We looked for the biaxial strain in the (0001) plane at which In2Au3 (P-3m1) has a density of 12.426 g/cm³, to within 0.020 g/cm³, using MACE-MPA-0 in MACE 0.3.16. Runs were only possible at -1, 0, +1 and +2 %.

A first run was made at 0 % and gave 12.333 g/cm³. Because stretching a crystal usually lowers its density and the last result was too low, the next setting followed directly: -1 %. Its run gave 12.433 g/cm³. The value was within the tolerance, so we stopped after two runs. Exactly 12.426 g/cm³ would lie at about -0.93 %, interpolated between the runs.